## Finding the biaxial strain in the (0001) plane that gives AlInO3 (R3c) the wanted mean nearest-neighbour distance

Our question is this: which biaxial strain in the (0001) plane brings the mean nearest-neighbour distance of AlInO3 (R3c) to 1.8995 Å, to within 0.0020 Å? To find out, we run calculations with LDA in CP2K 2026.2. One practical point before we go on: calculations can be done only at -2, -1, 0, +1 and +2 %.

We start at 0 % and get 1.9199 Å. The current result is too high. We can use what we know, namely that stretching a crystal usually moves its atoms apart, to pick -2 % as the next setting. It gives 1.8992 Å. Good, that lies within the tolerance of the target value. The search ends here.